Target: an in-plane stress of -3.571 GPa within 0.300 GPa for Nb2Ge2BiSb (P4mm). Variable: biaxial strain in the (100) plane. Calculations: PET-MAD-S 1.6, UPET. Only the settings -1.6, -0.8, +0.8 and +1.6 % are available for calculation.

Run 1 (-0.8 %): -1.600 GPa. It is known that more stretching needs more tensile stress. With the value too high, the search moves to -1.6 %, which gives -3.362 GPa. That meets the target of -3.571 GPa within the tolerance, so no further run is needed.